**Locating a crystal with a given density among crystals of space group P1 that contain selenium**

The task is to find, among 10 crystals of space group P1 that contain selenium, one with a density of 4.8 g/cm³ within 0.1 g/cm³. Candidates are calculated one after another using PET-OMAD-S in UPET 0.3.1. The table below lists the mean atomic mass of each candidate, which is already known.

| candidate | mean atomic mass (u) |
|---|---|
| Zn4Cd6TeSe3S6 | 74.6 |
| Te5Se | 119.5 |
| ZrHf3Se8 | 104.9 |
| GaAg2BSe3S | 70.7 |
| Ga2CuAgSe4 | 78.3 |
| Zn4Cd6Te3SeS6 | 79.5 |
| Na6AsPSe4S4 | 43.0 |
| GaAg2BSeS3 | 58.9 |
| Al2CdTe2Se2 | 82.8 |
| AlAgSiTeSe3 | 75.4 |

In earlier results for crystals of space group P1 that contain selenium, crystals with a higher mean atomic mass have usually had a higher density. The search makes use of this trend.

Our first candidate, Te5Se, gives 6.6 g/cm³. Too high. A lower mean atomic mass should help, so Al2CdTe2Se2 is next, with a mean atomic mass of 82.8 u. It gives 4.9 g/cm³. That matches the target of 4.8 g/cm³ within the tolerance, and the search is complete after two runs.